## Locating a wanted formation energy among crystals of two elements

To find a formation energy of −0.519 eV/atom, within 0.070 eV/atom, among 14 crystals of two elements, we evaluate the candidates one at a time with LDA in the unnamed code. Earlier calculations supply the mean nearest-neighbour distance for all candidates, and the table below lists them.

```
candidate    structure  mean nearest-neighbour distance (Å)
ZnAl7             R-3m                                2.773
In4Te3            R-3m                                3.021
PdP2              C2/c                                2.239
MoPb2           P6_222                                2.929
MnFe         CsCl type                                2.374
CdTe       zinc blende                                2.775
AlN           P4_2/mnm                                1.852
HgTe          P6_3/mmc                                2.782
NbN          rock salt                                2.178
BN               P-6m2                                1.437
Al7Tl             R-3m                                2.807
In4Se3            Pnnm                                2.692
WMo          CsCl type                                2.705
SiO2            P6_422                                1.603
```

For crystals of two elements, earlier results link a larger mean nearest-neighbour distance to a higher formation energy in most cases, and the search relies on this link.

First in line is In4Se3, with a calculated formation energy of −0.402 eV/atom. Since the value is too high, the search moves to MnFe, whose mean nearest-neighbour distance is smaller at 2.374 Å. Its result is 0.093 eV/atom. The result for MnFe moves away from the target, against the rule of thumb, so the mean nearest-neighbour distance is not all that matters. The search goes on. Since the value is too high, the search moves to NbN, whose mean nearest-neighbour distance is smaller at 2.178 Å. Its result is −1.371 eV/atom. A linear estimate calls for a mean nearest-neighbour distance of about 2.292 Å. The nearest candidate still untried is PdP2, at 2.239 Å, and its result is −0.515 eV/atom. With this result, the search has found the crystal it looks for.